## Finding the pressure that gives BeO (wurtzite) its target band gap

The question for BeO (wurtzite) is at which pressure its band gap reaches 7.76 eV, within 0.03 eV. We answer it with PBEsol calculations in VASP 6.6.1. Keep in mind that the calculations can only be done at 0, 3, 6 and 12 GPa.

At 0 GPa, the first result is 7.47 eV.
The starting run used an end-of-range setting, and the result undershot. Only one side is left to try, so 6 GPa comes next, with a result of 7.75 eV.
That is inside the tolerance, so the search stops here after two runs.